At which uniaxial strain along z does the energy above the undeformed crystal of ZnO (wurtzite) reach 7.2 meV/atom, within 0.3 meV/atom? Calculations with PBEsol in the unnamed plane-wave code answer this. Calculations are available only at the following settings: -3, -2.4, -1.8, -1.2 and -0.6 %.

The first run, at -1.8 %, gives 2.6 meV/atom. The value so far is too low. Since the energy rises as the crystal is deformed further, the next setting should lie on the side this indicates, so we try -2.4 %. It gives 4.6 meV/atom. Since the last step helped but did not go far enough, the next run is at -3 %. It gives 7.1 meV/atom. The search therefore ends after three runs, since the result is within the tolerance.